### Crystals of space group I4/m screened for a given volume per atom

The task was to find which of 10 crystals of space group I4/m had a volume per atom of 16.708 Å³, within 0.200 Å³. The volume per atom was calculated with r2SCAN in VASP for one candidate at a time.

The known mean atomic mass of each candidate is given below.

```
candidate  mean atomic mass (u)
Ca2TiRuO6                  32.5
CrHO2                      21.3
Nb5S4                      65.9
YSc4N5                     33.9
Zr4CrN5                    48.7
Nb5Te4                    108.3
CoNi4Si10                  38.3
Pd4Mo                     104.3
ZrSnPb2O6                  72.0
Ca2TaInO6                  47.2
```

Previous results for crystals of space group I4/m pointed to a larger volume per atom in those with a higher mean atomic mass, and this served as the guide for the search.

ZrSnPb2O6 was taken first, and its volume per atom came out at 13.843 Å³. The result was below the target, and we moved to a higher mean atomic mass with Pd4Mo (104.3 u), which gave 14.867 Å³. That was too low, so a crystal with a higher mean atomic mass came next: Nb5Te4, whose mean atomic mass was 108.3 u. It gave 22.183 Å³. After three runs, the search was stopped. The results and the search rule placed the mean atomic mass of the wanted crystal between 104.3 u and 108.3 u, and no remaining candidate had a value there. Of the crystals computed, Pd4Mo came closest, with 14.867 Å³ against the target of 16.708 Å³.